Question: which of 13 crystals of space group I4_1/amd that contain oxygen has a minimum optical phonon frequency of 335.7 cm⁻¹, within 5.0 cm⁻¹? The minimum optical phonon frequency is calculated with PBEsol in VASP, one candidate at a time.

Bulk modulus for each candidate, from earlier calculations:

```
candidate	bulk modulus (GPa)
LaVO4	116.5
LaPO4	124.2
MgZnO2	173.8
LiInO2	101.6
SiO2	236.7
ScSbO4	149.4
YTaO4	137.1
LuPO4	157.1
YVO4	138.2
SnO2	152.2
BaCu2O2	76.9
LuVO4	147.1
SnSiO4	206.5
```

Trend for crystals of space group I4_1/amd that contain oxygen: higher bulk modulus, mostly higher minimum optical phonon frequency. Used to guide the search.

First candidate: LaVO4, with 80.5 cm⁻¹.

Too low. Next is a crystal with a higher bulk modulus, SiO2 at 236.7 GPa. Result: 337.3 cm⁻¹.

This is the crystal searched for. The search ends.